The strain normal to the plane of TaSi4C5 (P3m1) was calculated with UPET at the PET-OMat-S level for several values of the biaxial strain in the (0001) plane, until a value of -0.3 % was reached within 0.1 %. Runs can be performed only at the settings -1.5, -0.75, +0.75 and +1.5 %, and no intermediate values are accessible.

A value of 0.6 % resulted from the initial run at -1.5 %.
The value obtained so far was too high. Since a crystal that is stretched in a plane usually gets thinner across it, the search moved to +0.75 %, which gave -0.3 %.
The deviation from the target of -0.3 % is smaller than the tolerance, and the search was stopped at this point.